Goal: find among 9 crystals with the rock-salt structure a crystal whose effective electron mass is 0.87 mₑ, within 0.01 mₑ. Each candidate was calculated separately with SCAN in GPAW. From earlier calculations we had the following values of band gap for the candidates.

| candidate | band gap (eV) |
|---|---|
| BaTe | 1.9 |
| KF | 6.9 |
| PbS | 0.6 |
| NaBr | 5.0 |
| CdS | 0.7 |
| KBr | 5.1 |
| LiF | 10.1 |
| KI | 4.6 |
| KCl | 5.9 |

For crystals with the rock-salt structure, earlier results indicated that the effective electron mass is mostly larger where the band gap is larger. The choice was guided by this.

1. First calculated was KF, with an effective electron mass of 0.54 mₑ.
2. Too low. The next candidate, LiF, had a larger band gap of 10.1 eV and came out at 0.87 mₑ.

It was within the tolerance, so this crystal was the one sought and the search stopped.